Calculations with PBEsol in GPAW were used to determine the share of Ru replaced by Pt at which the volume per atom of PdRuSi (P-62m) reaches 14.246 Å³, within 0.020 Å³. No settings other than 0, 33.3, 66.7 and 100 % were considered in the calculations.

The first run, at 66.7 %, gives 14.135 Å³. This is too low, and the direction cannot be told from one run, so a second run is made at 100 %, giving 14.253 Å³. The target of 14.246 Å³ is met at 100 %, with 14.253 Å³, after two runs. By interpolation between the runs, a value of exactly 14.246 Å³ corresponds to about 98.0 %.